# Finding the biaxial strain in the (001) plane that gives AlCo2CuO4 (C2/m) a target volume per atom

Target: a volume per atom of 10.25 Å³ ± 0.02 Å³ for AlCo2CuO4 (C2/m). The setting varied is biaxial strain in the (001) plane, and each run is a PET-OMat-S calculation in UPET. The available settings are limited to -2, -1, 0, +1 and +2 %.

The search begins at 0 %, which yields 10.15 Å³.

The current value is too low, and stretching a crystal usually gives it more volume. The search therefore continued with +1 %, which produced 10.26 Å³.

This meets the target within the tolerance, and the search finished after two runs.